The question is this. At what strain along [110] under uniaxial stress does the volume per atom of SnS2 (Fd-3m) reach 23.89 Å³, within 0.03 Å³? We answer it with r2SCAN calculations in the unnamed code. Runs are only possible at -1, 0, +1 and +2 %.

A first calculation at 0 % gives 23.68 Å³. The current value is too low. It is known that stretching a crystal usually gives it more volume. This points towards +1 %, which gives 23.81 Å³. On a straight line through the last two results, the target lies at about +1.6 %. At +2 %, the nearest available setting, we get 23.94 Å³. Here no setting is good enough. The target, 23.89 Å³, lies between the results for +1 % and +2 %, which are neighbours. Both are outside the tolerance. Of the two, +2 % comes closest with 23.94 Å³. Interpolating linearly, the target would be reached at about +1.6 %.